## Density among crystals of the Cu3Au type

We seek, among 12 crystals of the Cu3Au type, a crystal whose density is 10.1 g/cm³ to within 0.5 g/cm³. Each candidate is calculated in turn using PBEsol in Quantum ESPRESSO. The candidates and their known mean atomic masses:

| candidate | mean atomic mass (u) |
|---|---|
| Ni3Sb | 74.5 |
| ZrPt3 | 169.1 |
| Ti3Zn | 52.2 |
| Cu3Au | 96.9 |
| Mn3Ge | 59.4 |
| Mn3Pt | 90.0 |
| Co3Au | 93.4 |
| Ni3Pb | 95.8 |
| AgMo3 | 98.9 |
| MnAl3 | 34.0 |
| AgAu3 | 174.7 |
| CaTl3 | 163.3 |

The choice is guided by a trend seen in earlier results for crystals of the Cu3Au type: a higher mean atomic mass mostly comes with a higher density. The first run concerns Cu3Au and gives 12.6 g/cm³. The result exceeds the target. We therefore choose Ni3Sb, whose mean atomic mass is lower (74.5 u), and obtain 9.9 g/cm³. The condition is satisfied, and the search is complete after two runs.